MACE-MPA-0 calculations in MACE 0.3.16 are used to find at which pressure the density of CaCO3 (R-3c) equals 2.75 g/cm³, within 0.01 g/cm³. The accessible settings are limited to 0, 2, 4 and 6 GPa, and no intermediate values can be run.

The search starts at 0 GPa, which gives 2.63 g/cm³. It is known that pressure raises the density. With the current value too low, the search moves to 4 GPa, and the run returns 2.77 g/cm³. At 2 GPa, chosen between 0 GPa and 4 GPa because the target lies between their results, the run gives 2.71 g/cm³. None of the available settings gives a result within the tolerance. The target of 2.75 g/cm³ falls between the results of the neighbouring settings 2 GPa and 4 GPa. 4 GPa is the closer of the two, with 2.77 g/cm³, and a straight line between both results meets the target at about 3.3 GPa.